### Tuning the mean nearest-neighbour distance of CuPSe (Pnma): a search over share of Cu replaced by Ag

The aim is to find the share of Cu replaced by Ag at which the mean nearest-neighbour distance of CuPSe (Pnma) reaches 2.27 Å, to within 0.01 Å. This is determined from calculations with PET-OMat-S in UPET. The settings open to calculation are limited to 0, 25, 50, 75 and 100 %.

Starting at 100 %, the result is 2.32 Å. A value above the target from the first run, taken at an end of the range, leaves only one direction open. Next in that direction is 75 %, with a result of 2.31 Å. Continuing in the same direction, the next run at 50 % gives 2.29 Å. The last two runs, joined by a straight line, reach the target at approximately 25 %. The next run is therefore at 25 %, which gives 2.27 Å. This lies within the tolerance, so the search ends here.